## Dependence of the mean nearest-neighbour distance of Al2In4SbAs5 (Cm) on the biaxial strain in the (001) plane

A search was made for the biaxial strain in the (001) plane at which the mean nearest-neighbour distance of Al2In4SbAs5 (Cm) equals 2.556 Å to within 0.001 Å, using r2SCAN as implemented in VASP 6.6.1. Calculations are available only at -1.5, -0.75, 0, +0.75 and +1.5 %, so the search is confined to these settings.

At +0.75 %, the initial run yields 2.568 Å.

It is known that stretching a crystal usually moves its atoms apart. As the result so far was too high, the search continued with −0.75 %, yielding 2.556 Å.

This lies within the tolerance, and the search ended there.